Finding the biaxial strain in the (001) plane that gives Ta (bcc) the wanted volume per atom

The task here is to find the biaxial strain in the (001) plane at which Ta (bcc) has a volume per atom of 18.18 Å³, allowing 0.01 Å³ either way. The calculations use EAM in LAMMPS. I can only run the calculation at the following settings: 0, +0.5, +1 and +1.5 %.

The first run, at 0 %, gives 18.03 Å³. My result is too low at this point. Since stretching a crystal usually gives it more volume, the next setting should be +0.5 %. It gives 18.11 Å³. A linear estimate based on the last two runs gives about +0.94 %. Since +1 % is the nearest setting available, I run it and find 18.18 Å³. This is within the tolerance, so the search ends here.